I ran HSE06@PBE in GPAW to find the biaxial strain in the (0001) plane at which Al3InN4 (P6_3mc) reaches a band gap of 3.825 eV. The tolerance was 0.020 eV. The crystal structures had been relaxed beforehand with PBEsol, a different method from the one used here. The settings available to me are 0, +1, +2 and +3 %, and nothing in between.

Starting at 0 %, I got 3.905 eV. My first run sat at the very end of the available settings. Its value came out too high. So the search can only move in one direction. I ran +1 % next. The result is 3.825 eV. This is close enough to 3.825 eV. The search ends after two runs.